The question is which of 10 single layers that contain selenium reaches an effective hole mass of 0.549 mₑ, to within 0.008 mₑ. Each candidate is calculated in turn using rev-vdW-DF2 in VASP.

Earlier calculations give the following values of band gap for the candidates.

```
candidate  band gap (eV)
Hf2Se3S             0.56
HgSnSe2             0.36
ZrHf2Se6            0.47
Ge3SnSe4            1.07
Pb2TeSe             0.89
Ga2TeSe             1.16
Ga4TeSeS2           1.26
Sb4Se3S3            0.99
HfSe2               0.55
WMoSe4              1.51
```

Earlier results for single layers that contain selenium show that those with a larger band gap mostly have a larger effective hole mass. This was used to guide the choice of the next candidate. Starting with HgSnSe2, the calculated effective hole mass is 0.141 mₑ. The result is below the target, so we choose a crystal with a larger band gap, namely WMoSe4 (1.51 eV). It gives 0.552 mₑ. This crystal meets the target within the tolerance, which ended the search after two runs.